At which strain along [001] under uniaxial stress does the transverse strain of CuSbS2 (Pnma) reach 0.278 %, within 0.030 %? I answer this question with r2SCAN+rVV10 calculations in the unnamed code. For this question, I am limited to -1, -0.5, +0.5 and +1 %.

A run at -0.5 % comes first, and it yields 0.126 %.

My result is too low at this point. Since a crystal that is stretched in one direction usually shrinks across it, the next setting should be -1 %. It gives 0.264 %.

This result lies within the tolerance of the target value, so no further run is needed.